**Locating a crystal of specified mean nearest-neighbour distance among crystals of two elements**

The task is to find, among 8 crystals of two elements, one with a mean nearest-neighbour distance of 2.45 Å to within 0.02 Å. Candidates are calculated one by one with PBEsol in SIESTA 5.4.2. The known mean atomic masses of the candidates are as follows.

\begin{tabular}{lrr}
\hline
candidate & structure & mean atomic mass (u) \\
\hline
Cr3Si & Pm-3n & 46.02 \\
Nb2Se5 & I4/mmm & 82.95 \\
Si3N4 & Fd-3m & 20.04 \\
AuSb4 & Ccce & 136.80 \\
Sr5Bi3 & P6\_3/mcm & 133.13 \\
CdPd & WC type & 109.41 \\
FeNi3 & Pmmn & 57.98 \\
In2Rh & P4/mmm & 110.85 \\
\hline
\end{tabular}

In earlier results for crystals of two elements, those with a higher mean atomic mass have mostly shown a larger mean nearest-neighbour distance. The search makes use of this.

For Sr5Bi3, the first candidate, the mean nearest-neighbour distance comes out at 3.36 Å.

With the result above the target, Cr3Si follows, having a mean atomic mass of 46.02 u, which is lower. Its result is 2.30 Å.

Linear estimation from the last two results points to a mean atomic mass near 58.35 u. FeNi3, whose mean atomic mass is 57.98 u, is the closest left, and it gives 2.45 Å.

The result falls within the tolerance of the target, so this is the crystal being sought.